The goal is the pressure at which Al2SeS (R3m) has a volume per atom of 21.7 Å³, to within 0.1 Å³. Runs use r2SCAN+rVV10 in VASP. Only the settings 0, 1.5, 3 and 4.5 GPa are available for runs.

The search begins at 0 GPa, with a result of 23.3 Å³. So far the result is too high. It is known that pressure lowers the volume per atom, so 1.5 GPa is the next setting to try. It gives 22.3 Å³. A straight line through the last two runs reaches the target at about 2.4 GPa. The nearest available setting is 3 GPa, which gives 21.7 Å³. The run at 3 GPa gives 21.7 Å³, which meets the target of 21.7 Å³. In total this needed three runs.